Our aim was to find a candidate among 14 crystals that contain calcium with an effective electron mass within 0.02 mₑ of 0.10 mₑ. The calculations were done one crystal at a time in GPAW with GLLB-SC. For the crystal structures we relied on a previous relaxation done with PBE. From earlier calculations we already know the minimum direct gap for every candidate. These values are shown here:

| candidate | structure | minimum direct gap (eV) |
|---|---|---|
| Ca3Al2N4 | C2/c | 5.1 |
| CaPbTe2 | P4/mmm | 1.8 |
| Ca2NF | P-3m1 | 4.0 |
| CaZnCdS3 | P3m1 | 2.9 |
| CaSnO3 | cubic perovskite | 4.3 |
| CaMg2Sb2 | P-3m1 | 2.5 |
| CaCdHg6S8 | P-42m | 0.9 |
| CaClF | P4/nmm | 9.8 |
| Ca3In2N4 | C2/c | 2.1 |
| Ca3Ga2N4 | C2/c | 3.6 |
| Ca2SbF | R-3m | 2.4 |
| CaZnCdTe3 | P3m1 | 1.5 |
| CaCN2 | R-3m | 7.4 |
| CaMgHN | I4_1md | 3.9 |

Earlier results for crystals that contain calcium show that those with a larger minimum direct gap mostly have a larger effective electron mass. We used this to guide which candidate to try. The first candidate is CaMg2Sb2, and its effective electron mass comes out as 0.33 mₑ. The value is above the target, so we picked CaCdHg6S8, which has a smaller minimum direct gap (0.9 eV). Its result is 0.10 mₑ. CaCdHg6S8 gives 0.10 mₑ, which meets the target. Altogether this took two runs.